A screen of crystals of space group P3m1 for a desired maximum zone-centre phonon frequency without LO shift

Among 13 crystals of space group P3m1, the search is for a crystal with a maximum zone-centre phonon frequency without LO shift of 849 cm⁻¹, within 30 cm⁻¹, and the candidates are taken one by one and calculated with PET-OMat-S using UPET. Already known for each candidate is the mean atomic mass, which the following table lists.

| candidate | mean atomic mass (u) |
|---|---|
| GaIn5Sb6 | 114.5 |
| Cd3Hg3Te5Se | 138.0 |
| Mg3Cu3SeS5 | 41.9 |
| B6Sb5N | 57.3 |
| Zn2Be2Te2SeS | 64.4 |
| YAlB2N4 | 24.2 |
| Ga2InBSb4 | 94.0 |
| PtSnPb4C4 | 119.1 |
| Zn5PbS6 | 60.5 |
| Si3Sn2C5 | 38.2 |
| GaIn2P3 | 65.4 |
| Si4SnPbC4 | 48.6 |
| Ta2Si6Ge7C | 65.7 |

Earlier results for crystals of space group P3m1 show that those with a higher mean atomic mass mostly have a lower maximum zone-centre phonon frequency without LO shift, and this trend guides the choice of candidates.

The first crystal calculated is GaIn2P3, which gives 345 cm⁻¹. Because the value is below the target, YAlB2N4 is tried next, since its mean atomic mass of 24.2 u is lower. It returns 1165 cm⁻¹. A linear estimate from the two latest results gives a mean atomic mass of about 40.1 u for the target, and Mg3Cu3SeS5, which at 41.9 u comes nearest among the remaining crystals, gives 376 cm⁻¹. A linear estimate based on the last two results suggests a mean atomic mass of about 31.3 u. Of the remaining crystals, Si3Sn2C5 (38.2 u) lies nearest to this, and its result is 856 cm⁻¹. This crystal is therefore the one that was sought, and the search ends here.